Our aim is to tune the strain along [11-20] under uniaxial stress until the density of ScCuTe2 (P3m1) equals 5.767 g/cm³ within 0.004 g/cm³, with every step computed using PBE in VASP 6.6.1. In answering it, we can draw only on calculations at -2, -1, 0, +1 and +2 %, the settings at which runs are possible.

A first calculation at 0 % returns 5.723 g/cm³. The result up to this point is too low. It is known that stretching a crystal usually lowers its density, so the setting has to be shifted accordingly, and with −1 % the calculation gives 5.744 g/cm³. A linear estimate from the last two runs places the target at roughly −2.1 %, so the next run is at the nearest available setting, −2 %. It gives 5.765 g/cm³. With this result inside the tolerance, the search stops, having taken three runs in total.